**The biaxial strain in the (001) plane at which SnSiO4 (Cmmm) reaches a set band gap**

At which biaxial strain in the (001) plane does the band gap of SnSiO4 (Cmmm) come to 4.0 eV, within 0.1 eV? The search answers this with G0W0@PBEsol calculations in VASP. These calculations start from structures relaxed with PBEsol. Calculations are available only at -2, -1, 0, +1 and +2 %.

A first calculation at 0 % yields 4.2 eV. The result is too high. A single run cannot show the direction. The next run is at +2 %, and it gives 3.8 eV. The last two runs define a straight line. It meets the target at about +1.0 %. The next run is at +1 %, the nearest available setting, and gives 4.0 eV. The result matches the target of 4.0 eV within the tolerance. No further run is needed.